**Search across crystals of four elements for a given maximum zone-centre phonon frequency without LO shift**

This workflow searches 11 crystals of four elements for a maximum zone-centre phonon frequency without LO shift of 793 cm⁻¹, accepting results within 30 cm⁻¹. Each candidate is calculated in turn with MACE-MPA-0+D3(BJ) in MACE 0.3.16.

The candidates, with their known values of mean atomic mass, are as follows.

| candidate | structure | mean atomic mass (u) |
|---|---|---|
| NaTiCuN2 | P-4m2 | 32 |
| K2SrH2Br2 | P4/mmm | 47 |
| Sb2AsBr2Cl | Pmn2_1 | 86 |
| Zn3Hg3Te5Se | P3m1 | 126 |
| Al2GaInN4 | P-42m | 37 |
| YTiAl2O6 | Imm2 | 29 |
| LiCuAg6O4 | C2 | 65 |
| Li2HfTeO6 | R3 | 42 |
| Zn4CdTeSe4 | Imm2 | 82 |
| SrZrAl2O6 | P4/mmm | 33 |
| BiSb3Te4Se2 | Cm | 124 |

The search draws on a trend seen in earlier results for crystals of four elements, where a higher mean atomic mass mostly comes with a lower maximum zone-centre phonon frequency without LO shift.

1. The first candidate is Al2GaInN4, with a calculated maximum zone-centre phonon frequency without LO shift of 686 cm⁻¹.
2. The last result is short of the target, so the search moves to NaTiCuN2, which has a lower mean atomic mass (32 u). It returns 507 cm⁻¹.
3. Unexpectedly, NaTiCuN2 moves the result away from the target, indicating that more than the mean atomic mass is at work. Further candidates are therefore calculated. Since the value is too low, YTiAl2O6 is tried next because of its lower mean atomic mass of 29 u. Its result is 781 cm⁻¹.

As this falls within the tolerance, the search ends with this crystal after three runs.